Among 12 crystals that contain molybdenum, the aim was to find one with a density of 8.74 g/cm³, within 0.20 g/cm³. Each candidate was calculated separately with SevenNet-0 in SevenNet. The mean atomic mass of each candidate was already known and is listed in the following table.

```
candidate   structure  mean atomic mass (u)
GaMo4S8         F-43m                    55
TaNbMo           I4mm                   123
VMoN2            R-3m                    44
CrMo2SiN4       P-3m1                    41
WMoO6            P4mm                    47
Co5Mo3            R32                    73
NbCo4Mo         F-43m                    71
HfTiMo2Si8         P2                    54
W2MoSi6          C222                    70
MoPb2O5          C2/m                    74
W3MoSi8          C2/m                    73
TaMoC2          P-3m1                    75
```

Earlier results showed a trend for crystals that contain molybdenum: those with a higher mean atomic mass mostly had a higher density. This guided which candidate was tried. The search began with TaMoC2. Its density came out as 11.12 g/cm³. Because the result was too high, the search turned to a lower mean atomic mass. HfTiMo2Si8, with a mean atomic mass of 54 u, gave 6.16 g/cm³. The last two results, joined by a straight line, pointed to a mean atomic mass of about 65 u. The next candidate was therefore W2MoSi6, with 70 u, and it gave 8.56 g/cm³. The result for W2MoSi6 was 8.56 g/cm³, which met the target of 8.74 g/cm³. The search took three runs.